### TiO2 (I4_1/amd) with the biaxial strain in the (001) plane varied to match a required band gap

Task: find the biaxial strain in the (001) plane that gave TiO2 (I4_1/amd) a band gap of 2.231 eV, to within 0.020 eV. The calculations were done with PBE in Quantum ESPRESSO 7.5. Only -1.2, 0, +1.2 and +2.4 % were open to calculation, so the answer had to be chosen from among these values.

The search started with a run at 0 %, which gave 2.119 eV. Too low, but one run alone did not reveal which way to move. A run at −1.2 % followed and gave 2.239 eV. The result was close enough to 2.231 eV, within the tolerance, and the search stopped here.